For Rh (fcc), the question is which pressure gives a density of states near the Fermi level of 1.23 states/eV per atom within 0.01 states/eV per atom. Each run is an r2SCAN calculation in VASP. Calculations are available only at 0, 5, 10 and 15 GPa.

The first run, at 0 GPa, gives 1.26 states/eV per atom. A value above the target at the end of the range leaves only one direction open. The run with 10 GPa comes next and gives 1.19 states/eV per atom. A straight line through the last two runs reaches the target at about 4.3 GPa. The nearest available setting, 5 GPa, gives 1.23 states/eV per atom. This is within the tolerance of the target, and the search ends after three runs.